Which pressure gives Ta2Re2Te7Se (P3m1) a volume per atom of 23.6 Å³, within 0.1 Å³? Runs with r2SCAN+rVV10 in the unnamed plane-wave code settle it. The available settings are 0, 1.5, 3 and 4.5 GPa, and no others.

The run at 0 GPa comes first and returns 25.9 Å³.

The current result is too high. Because pressure lowers the volume per atom, the step goes to 1.5 GPa. It gives 25.0 Å³.

The linear estimate from the last two runs is about 3.8 GPa, so the next run is at 4.5 GPa, the closest available setting: 23.7 Å³.

That meets the target 23.6 Å³ within the tolerance. Search complete after three runs.